The task was to set the biaxial strain in the (0001) plane so that Lu2Zn17 (R-3m) had a density of 8.555 g/cm³, within 0.010 g/cm³. Calculations with PBEsol in the unnamed code answered it. The available settings were 0, +0.8, +1.6 and +2.4 %. No others could be used.

The search began at +1.6 %, which gave 8.362 g/cm³. So far the result was too low. It is known that stretching a crystal usually lowers its density. That pointed to +0.8 % as the next setting. The run gave 8.461 g/cm³. From the last two runs, a straight line gave about +0.04 %. We took 0 %, the closest available. It gave 8.560 g/cm³. This was within the tolerance. The search stopped.